Finding the biaxial strain in the (001) plane at which InAlN2 (I-42d) reaches a set minimum direct gap

At which biaxial strain in the (001) plane does the minimum direct gap of InAlN2 (I-42d) reach 2.194 eV, within 0.020 eV? We answer this with HSE06@PBE calculations in GPAW 26.7.0. These calculations start from structures that had already been relaxed with PBEsol. We can only run the calculations at 0, +1.2, +2.4 and +3.6 %.

The first run, at 0 %, gives 2.509 eV. The value from the first run, made at the extreme setting, is too high. With only one direction left, we take +1.2 % next. The result is 2.393 eV. A straight line through the last two runs reaches the target at about +3.3 %. The nearest available setting is +3.6 %, which gives 2.208 eV. That is within the tolerance, and the search ends after three runs.

All runs so far are collected in the following table, in chronological order.

| strain (%) | minimum direct gap (eV) |
|---|---|
| 0 | 2.509 |
| 1.2 | 2.393 |
| 3.6 | 2.208 |